A target density among crystals of four elements

Which of 11 crystals of four elements has a density of 5.609 g/cm³, within 0.100 g/cm³? We calculate the density candidate by candidate with PBE+U in SIESTA 5.4.2.

The candidates and their known mean atomic mass are:

```
candidate   structure  mean atomic mass (u)
SrCaTi2O6        Imm2                    32
NaInW2O8           P2                    53
Ba3HfTi2O9     P4/mmm                    55
SrCaTi2O6      P4/mmm                    32
Zr2TiPb3O9       P3m1                    66
HfTiPb2O6        P4mm                    74
Ca2ZrTiO6        C2/m                    32
Sr2HfTiO6        I4/m                    50
Ba3Ti2SnO9     P4/mmm                    51
Cs2NaBiF6       Fm-3m                    61
K2TaVO6         Fm-3m                    41
```

The choice follows a trend seen in earlier results for crystals of four elements. Those with a higher mean atomic mass mostly also have a higher density.

1. Candidate one is HfTiPb2O6, which yields 8.822 g/cm³.
2. The result lies above the target. We move to a lower mean atomic mass and choose K2TaVO6 (41 u), which yields 5.564 g/cm³.

With its value inside the tolerance around the target of 5.609 g/cm³, this crystal completes the search after two runs.